The strain along [0001] under uniaxial stress at which the minimum direct gap of ScAlN2 (P3m1) attains 3.097 eV, within 0.008 eV, was located by means of rev-vdW-DF2 calculations in VASP 6.6.1. Prior to these calculations, all structures were relaxed with r2SCAN. Runs are available at -0.75, 0, +0.75 and +1.5 % and at no other settings.

The first run was performed at −0.75 % and gave 3.204 eV. An extreme setting was used for the first run, and its value exceeded the target. The remaining candidates therefore all lay to one side of it. Moving to 0 % gave 3.149 eV.

The last two results, joined by a straight line, point to about +0.71 %. A calculation at the nearest available setting, +0.75 %, gave 3.095 eV. The result is within the tolerance, and no further runs were needed. In total the search took three runs.